Among 10 crystals of space group R3, the aim was a band gap of 2.3 eV to within 0.1 eV. Each candidate was calculated in turn with PBE in GPAW with local orbitals. The geometries used here came from an earlier relaxation with PBEsol.

For guidance, the mean atomic mass was already available for every candidate, as listed.

| candidate | mean atomic mass (u) |
|---|---|
| MgZnGeSnO6 | 37.7 |
| Zn2GePbO6 | 50.7 |
| AlGaIn2O6 | 42.2 |
| NaLiNb2O6 | 31.2 |
| MnBe3CdAu3 | 98.2 |
| Al3GaO6 | 24.7 |
| MnBe3AgAu3 | 97.6 |
| MnBe3Au3Hg | 109.2 |
| NaLiBi2O6 | 54.4 |
| AlGaIn2Se6 | 80.0 |

Among crystals of space group R3, earlier results had shown that the band gap was mostly smaller where the mean atomic mass was higher. We used this to pick candidates.

The search began with Zn2GePbO6, at 0.3 eV. The result was below the target, so Al3GaO6 came next, at a lower mean atomic mass of 24.7 u. It gave 4.8 eV. A straight line through the last two results put the target at a mean atomic mass of about 39.1 u. Of those left, MgZnGeSnO6 came nearest, at 37.7 u, and gave 2.3 eV. This was the crystal being looked for, and the search ended there.